The target is a lattice parameter a of 5.432 Å for HgF2 (fluorite), with a tolerance of 0.006 Å. We vary the pressure and compute each setting with LDA in SIESTA. We restrict the calculations to the settings 0, 2.5, 5 and 10 GPa, since the setup admits no others.

Starting at 0 GPa, we find 5.465 Å.

The current value is too high. Since pressure usually shortens the lattice parameters, the search moves to 2.5 GPa, which gives 5.430 Å.

The value falls within the tolerance. We stop the search.

An interpolation between the runs gives 5.432 Å at roughly 2.36 GPa.